The question is which of 8 crystals of space group R3m has a minimum optical phonon frequency of 116.14 cm⁻¹, within 4.00 cm⁻¹. The minimum optical phonon frequency is calculated with PET-OMat-S+D3(BJ) in UPET 0.3.1, one candidate at a time. Previous calculations have already provided the bulk modulus of all candidates, as shown here:

| candidate | bulk modulus (GPa) |
|---|---|
| Zn2BeS3 | 81.09 |
| LiInTe2 | 25.48 |
| BiSb3Se6 | 40.82 |
| ZrHfNi2Sn2 | 135.73 |
| MnBiSbTe4 | 38.07 |
| Al4GaAs5 | 71.96 |
| YScN2 | 127.22 |
| YAgTeSe | 60.45 |

Earlier results for crystals of space group R3m show that those with a higher bulk modulus mostly have a higher minimum optical phonon frequency. That is a useful guide when choosing the next candidate.

First up is Al4GaAs5, with a minimum optical phonon frequency of 46.33 cm⁻¹. Too low. A higher bulk modulus should help, so ZrHfNi2Sn2 is next, with a bulk modulus of 135.73 GPa, and it gives 114.65 cm⁻¹. So this crystal is the one, found after two runs.